### Setting the mean nearest-neighbour distance of Ge2Sn (C2/m) by varying the biaxial strain in the (001) plane

Which biaxial strain in the (001) plane gives Ge2Sn (C2/m) a mean nearest-neighbour distance of 2.5226 Å, allowing 0.0010 Å? The answer comes from calculations with GFN1-xTB, run in tblite 0.8.0. Runs can only be done at 0, +1, +2 and +3 %. Nothing in between is available.

We start at 0 % and obtain 2.5054 Å.

So far the result is too low. It is known that stretching a crystal usually moves its atoms apart. This points to +2 % as the next setting, and it gives 2.5219 Å.

That is close enough to the target of 2.5226 Å, so the search stops here after two runs.